# A search among crystals of space group Immm for a prescribed formation energy

For 9 crystals of space group Immm, the formation energy is computed candidate by candidate with PBE+D3(BJ) in SIESTA 5.4.2 until one reaches -2.4753 eV/atom within 0.1000 eV/atom. From earlier calculations, the candidates have the following mean nearest-neighbour distances:

| candidate | mean nearest-neighbour distance (Å) |
|---|---|
| Ca2MgF6 | 2.24 |
| Mg3Zn2S5 | 2.54 |
| Ca2BeF6 | 1.99 |
| Mg6SiGe2 | 2.74 |
| Cs2CdClF3 | 2.48 |
| Ca2ZnF6 | 2.25 |
| Mg3Zn2Se5 | 2.66 |
| K3BrCl2 | 3.14 |
| Mg3Zn2O5 | 2.11 |

For crystals of space group Immm, a higher formation energy is mostly found together with a larger mean nearest-neighbour distance, according to earlier results. Candidates are chosen accordingly. Initial candidate: Ca2ZnF6, with -3.4849 eV/atom. The result is too low. Next is a crystal with a larger mean nearest-neighbour distance: Mg3Zn2S5, with 2.54 Å. It gives -1.3514 eV/atom. A linear estimate in mean nearest-neighbour distance gives about 2.39 Å. The best match left is Cs2CdClF3 (2.48 Å), with -2.4705 eV/atom. As this result lies within tolerance of the target value, this crystal is the one sought.